The task is to find the pressure at which Si5C3 (R3m) has a mean nearest-neighbour distance of 1.8711 Å, to within 0.0005 Å. The answer is sought through PBE+D3(BJ) calculations in VASP. Calculations are available at the following settings only: 0, 1, 2 and 3 GPa.

The initial run is made at 0 GPa and gives 1.8804 Å. Given that pressure usually brings the atoms closer together, a value that is too high points towards 2 GPa. The run at that setting gives 1.8742 Å.

Drawing a straight line through the two latest results gives roughly 3.0 GPa. The run is made at 3 GPa, the nearest available, and returns 1.8711 Å. This falls within the tolerance of the target, so the search ends.